# Finding the pressure at which Sr2AlSbO6 (Fm-3m) attains a chosen minimum direct gap

I sought the pressure at which the minimum direct gap of Sr2AlSbO6 (Fm-3m) reaches 2.234 eV within 0.060 eV, using PBE+D3 calculations in CP2K 2026.2. The crystal structures were relaxed beforehand with PBE. Calculations can be carried out only at the following settings: 0, 5, 10, 15 and 20 GPa.

I began at 0 GPa and obtained 1.610 eV. My first run, at an end of the range of settings, fell short of the target. With every remaining setting on one side of it, I continued with 10 GPa and obtained 2.233 eV. The result agrees with the target within the tolerance, and the search was complete after two runs.